At which strain along a shortest lattice vector under uniaxial stress does the band gap of WS2 (single layer) reach 1.69 eV, within 0.02 eV? This is determined by calculations with WC in FLEUR MaX-R8.1. Geometries: relaxed earlier with PBE. Only the settings 0, +1.5, +3 and +4.5 % are available for calculation.

Run 1, at +3 %: 1.53 eV. Too low, but one run does not show which way to go. At 0 %, 1.81 eV is obtained.

The linear estimate is about +1.3 %. Nearest setting: +1.5 %. Result: 1.69 eV. The value is within the tolerance, and the search was stopped here, after three runs.